The question is which of 10 crystals that contain titanium comes within 0.10 g/cm³ of a density of 8.08 g/cm³. Calculations with r2SCAN in VASP check one candidate at a time. The mean atomic mass of every candidate is already known:

| candidate | structure | mean atomic mass (u) |
|---|---|---|
| TiO2 | Pbcn | 26.6 |
| Ti3NiPt2Ge3 | I-4m2 | 90.0 |
| Zr6TiGeO16 | C2 | 38.5 |
| Ba3Ti2SnO9 | P4/mmm | 51.4 |
| ZrTiPb2O6 | Fm-3m | 64.9 |
| ZrTiO2 | P321 | 42.8 |
| HfTiTaO6 | Imm2 | 55.9 |
| Ti3W2Si3 | P6_3/mcm | 74.4 |
| TiZn2Co | Heusler | 59.4 |
| TiAg3 | P4/mmm | 92.9 |

Earlier results for crystals that contain titanium show a trend: the mean atomic masses and densities mostly rise together. This trend steers the choice of the next candidate.

The candidate TiZn2Co goes first and gives 7.58 g/cm³.

The value is too low. Next comes ZrTiPb2O6, with a higher mean atomic mass of 64.9 u, and it gives 8.14 g/cm³.

The result matches the target of 8.08 g/cm³ within the tolerance. This is the crystal the search looks for.